### Searching crystals of two elements for a target minimum direct gap

Which of 12 crystals of two elements has a minimum direct gap of 5.086 eV, within 0.200 eV? We calculate minimum direct gap for one candidate at a time, at the PBE0 level with PySCF. Prior to these calculations, the geometries were relaxed using LDA.

The mean atomic mass of each candidate is already known and listed below.

| candidate | structure | mean atomic mass (u) |
|---|---|---|
| CaS | rock salt | 36 |
| SiSn | Pmma | 73 |
| SiSn | wurtzite | 73 |
| SrO | rock salt | 52 |
| CaSe | rock salt | 60 |
| SiGe7 | P3m1 | 67 |
| CdSe | zinc blende | 96 |
| CaTe | rock salt | 84 |
| CaO | rock salt | 28 |
| HfC | zinc blende | 95 |
| InAs | wurtzite | 95 |
| AlSb | zinc blende | 74 |

Among crystals of two elements, a higher mean atomic mass has mostly gone with a smaller minimum direct gap in earlier results. The choice of candidates follows this trend.

First in line is CaTe, with a minimum direct gap of 4.506 eV. Since the value is too low, AlSb is tried next, having a lower mean atomic mass of 74 u. It yields 3.165 eV. The result for AlSb moved away from the target, against the rule of thumb, so mean atomic mass is not the only factor. The search continues. A lower mean atomic mass is needed, and SrO (52 u) is calculated next, returning 5.697 eV. Following a straight line through the last two results points to a mean atomic mass of roughly 57 u. The nearest candidate, CaSe with 60 u, gives 5.082 eV. With a result of 5.082 eV, CaSe reaches the target of 5.086 eV in four runs.